Target: uniaxial stress of ScGeSbSe4 (I-4m2) at 1.16 GPa ± 0.30 GPa. Variable: strain along [001] under uniaxial stress. Method PET-OMat-S, program UPET. Runs are available only at -2.4, -1.2, +1.2 and +2.4 %.

Start at +2.4 %. Result: 2.33 GPa. Value so far is too high. Since more stretching needs more tensile stress, the next setting is +1.2 %, which gives 1.27 GPa. This is within the tolerance around the target of 1.16 GPa, so the search ends here after two runs.